# Dependence of the mean nearest-neighbour distance of Li9P2N (R-3m) on the biaxial strain in the (10-10) plane

This section determines the biaxial strain in the (10-10) plane that brings the mean nearest-neighbour distance of Li9P2N (R-3m) to 2.1623 Å, to within 0.0060 Å, using PBEsol as implemented in SIESTA. Calculations are available only at the settings -3, -1.5, 0, +1.5 and +3 %.

At 0 %, the first calculation yields 2.2056 Å. At this stage the value was too high. It is known that stretching a crystal usually moves its atoms apart. The search therefore turned to −3 %, and the result was 2.1417 Å. A linear estimate from the last two results places the target near −2.0 %. The closest setting that can be used is −1.5 %, and it yields 2.1737 Å. No setting satisfies the tolerance in this case. The results for −3 % and −1.5 %, which are neighbours among the available settings, bracket the target of 2.1623 Å without either coming close enough. The best of them is −1.5 %, with 2.1737 Å. On a straight line between the two results, the target corresponds to about −2.0 %.

All of the runs described so far are collected in the following table in the order in which they were made.

```
strain (%)  mean nearest-neighbour distance (Å)
0                                        2.2056
−3                                       2.1417
−1.5                                     2.1737
```